The task is to find the pressure that gives Zn2Cu4GeSnSe8 (C2) a mean nearest-neighbour distance of 2.3984 Å. The result may differ from the target by 0.0008 Å. Each run uses PBEsol in VASP. Runs can be carried out at 0, 0.5, 1 and 1.5 GPa and at no other settings.

The search starts at 0 GPa. The result is 2.4040 Å.

The current value is too high. From physics, pressure usually brings the atoms closer together. The search therefore moves to 1 GPa. This run gives 2.3928 Å.

A straight line through the two latest runs suggests about 0.50 GPa. The run is made at 0.5 GPa, the closest available setting. It gives 2.3984 Å.

That meets the target of 2.3984 Å. No further runs are needed.